For Si3SnO8 (P2/m), we search for the biaxial strain in the (001) plane at which the volume per atom equals 8.943 Å³ within 0.010 Å³. All runs use PBEsol in VASP. Runs are possible at -1.6, -0.8, 0, +0.8 and +1.6 %, and at no other setting.

We start at -1.6 % and obtain 8.733 Å³. The current result is too low. We use the fact that stretching a crystal usually gives it more volume and choose 0 % as the next setting. This run gives 8.876 Å³. The linear estimate from the last two runs points to about +0.75 %. We run at +0.8 %, the closest available setting, and obtain 8.947 Å³. That is close enough to the target 8.943 Å³, and the search ends. It takes three runs in total.